# Search over strain along [100] under uniaxial stress for a wanted mean nearest-neighbour distance of AlIn2As3 (Pm)

Here the strain along [100] under uniaxial stress is varied until the calculated mean nearest-neighbour distance of AlIn2As3 (Pm) lies within 0.0006 Å of 2.5647 Å. All runs use MACE-MPA-0 in MACE. The available settings are -2.4, -1.2, 0, +1.2 and +2.4 %, and runs at any other setting are not possible.

The first run, at -2.4 %, gives 2.5548 Å. It is known that stretching a crystal usually moves its atoms apart. With the value so far too low, the workflow continues on the side this indicates and calculates -1.2 %, which yields 2.5582 Å. A linear estimate based on the last two runs gives about +1.1 %, and the run at the nearest available setting, +1.2 %, results in 2.5645 Å. This meets the target within the allowed tolerance, and the search ends with three runs in total.